## Finding the strain along [010] under uniaxial stress that gives Mg5Zn2O7 (C2/m) a chosen mean nearest-neighbour distance

This search looks for the strain along [010] under uniaxial stress that gives Mg5Zn2O7 (C2/m) a mean nearest-neighbour distance of 2.0860 Å. The tolerance is 0.0010 Å. Each run uses MACE-MPA-0+D3(BJ) in MACE. Settings are fixed in advance. They are 0, +1.5, +3 and +4.5 %, and runs are possible at these only.

First run: at 0 %, the value is 2.1015 Å. No setting lies past the one used first. That first value was too high. The search can therefore move in one direction only. It moves to +1.5 %, which gives 2.0956 Å. The last two runs suggest, on a straight line, a setting of about +3.9 %. The nearest available one is +4.5 %. At +4.5 %, the value is 2.0820 Å. A linear estimate from the last two runs points to about +3.6 %. The closest setting that can be used is +3 %. The result there is 2.0885 Å. The search ends without a match. The results for +3 % and +4.5 % bracket 2.0860 Å. No setting lies between them. Neither is close enough. The best is +3 %, which gives 2.0885 Å. A line through both results crosses the target near +3.6 %.